# Finding a crystal with a chosen effective electron mass among crystals that contain magnesium

We search 16 crystals that contain magnesium for one with an effective electron mass of 0.48 mₑ, allowing 0.02 mₑ either way. Each candidate is calculated on its own, with PBEsol in VASP 6.6.1.

Earlier calculations give us the band gap of every candidate, listed here:

| candidate | structure | band gap (eV) |
|---|---|---|
| Mg3PCl3 | Pm-3m | 2.3 |
| MgO | wurtzite | 3.4 |
| SrMgZrHfO6 | Pmm2 | 2.8 |
| Mg3B2O6 | Pnnm | 5.3 |
| Mg2Zn2CdO5 | R3m | 0.6 |
| Mg2AlTlBr8 | Cmmm | 1.0 |
| BaMg2F6 | P-3m1 | 5.7 |
| MgZnW2O8 | P2 | 3.1 |
| MgZn3C4N8 | R-3m | 1.9 |
| MgZn2Cd2O5 | Cm | 0.4 |
| Mg3Cd5SeS7 | P3m1 | 1.1 |
| CaMg2BiAs | P3m1 | 0.6 |
| MgHfO3 | Cmce | 3.3 |
| Li4Mg4As3P | P-43m | 1.2 |
| MgZnGa2In2O8 | Pm | 1.5 |
| Mg3CdSe2S2 | Pm | 2.0 |

For crystals that contain magnesium, a larger band gap mostly goes with a larger effective electron mass, as earlier results show. That helps us decide which candidate to try. We begin with MgO, and the result is 0.34 mₑ. We are below the target, which points to a larger band gap. The next candidate is Mg3B2O6, with a band gap of 5.3 eV, and it gives 0.44 mₑ. To bring the value up, we go to a crystal with a larger band gap: BaMg2F6, at 5.7 eV. This gives 0.48 mₑ. This crystal matches the target of 0.48 mₑ, so we are done after three runs.